At which biaxial strain in the (001) plane does the volume per atom of In2CdSe4 (I-42m) reach 27.5 Å³, within 0.1 Å³? We answer this with a series of PBEsol calculations in GPAW. Only the settings -2.4, -1.2, 0, +1.2 and +2.4 % were available for the calculations, and any answer must be drawn from them.

A first calculation at 0 % gives 27.8 Å³. The value so far was too high. Because stretching a crystal usually gives it more volume, the next run used -2.4 %, which gave 27.2 Å³. The straight line through the two latest points crosses the target at about -1.2 %, and the nearest available setting, -1.2 %, yields 27.5 Å³. This lies within the tolerance, so the search ends here.